We want to find the shear strain between [001] and [110] at which Mg2Sn (antifluorite) has a mean nearest-neighbour distance of 2.928 Å, within 0.002 Å. To find it, we use calculations with PBE, carried out in VASP 6.6.1. Calculations are available only at the following settings: 0, +1.5, +3 and +4.5 %.

A first run at +3 % yields 2.924 Å. The result is too low, but one run says nothing about the direction. A second run at +1.5 % gives 2.936 Å. The results for +1.5 % and +3 % enclose the target of 2.928 Å. These two settings are neighbours, so there is nothing in between to try, and neither result lies within the tolerance. The closest result is the one for +3 %, namely 2.924 Å. On a straight line between the two, the target corresponds to roughly +2.5 %.